For TaS2 (single layer), the aim is to find the biaxial strain in its plane at which the mean nearest-neighbour distance comes to 2.469 Å, within 0.001 Å, using PBEsol calculations in SIESTA. Within this work, runs are possible at 0, +0.75, +1.5 and +3 % and at no other settings.

First, 0 % is tried, giving 2.460 Å. It is known that stretching a crystal usually moves its atoms apart. With the present value too low, the next run therefore uses +1.5 %, which yields 2.469 Å. Since this result is close enough to the target of 2.469 Å, the search ends.